Searching crystals that contain indium for a wanted band gap

Among 11 crystals that contain indium, the one with a band gap of 0.631 eV is to be found, to within 0.040 eV. The candidates are calculated one at a time in VASP with PBE.

Earlier calculations have provided the mean nearest-neighbour distance of all candidates. They are collected in the following table.

| candidate | mean nearest-neighbour distance (Å) |
|---|---|
| Ga3In2Sb5 (C2) | 2.7305 |
| Sc3InN4 (Pmmm) | 2.2612 |
| Zr2InAgO6 (I-42m) | 2.1736 |
| MgAlInO4 (R3m) | 1.9603 |
| GaInBiP (P3m1) | 2.6275 |
| Ga2InN3 (I4/mmm) | 2.1028 |
| Zn2InAgSe4 (I-42m) | 2.5395 |
| AlInAsP (Cm) | 2.4641 |
| AlIn5As4P2 (Pm) | 2.5737 |
| GaIn2N3 (Cmc2_1) | 2.0431 |
| AlGaIn4AsP5 (Cm) | 2.4983 |

In earlier results for crystals that contain indium, crystals with a larger mean nearest-neighbour distance mostly showed a smaller band gap. Candidates are therefore picked with this trend in mind.

1. First, AlIn5As4P2 is calculated, and a value of 0.000 eV is found.
2. The result lies below the target. For this reason AlInAsP is taken next, as its mean nearest-neighbour distance is smaller (2.4641 Å). A value of 1.017 eV is obtained.
3. The next candidate is chosen with a straight line through the last two results, which meets the target at a mean nearest-neighbour distance of about 2.5057 Å. This is closest to AlGaIn4AsP5 (2.4983 Å), which gives 0.617 eV.

Since the result is close enough to the target, 0.631 eV, this crystal is taken as the answer.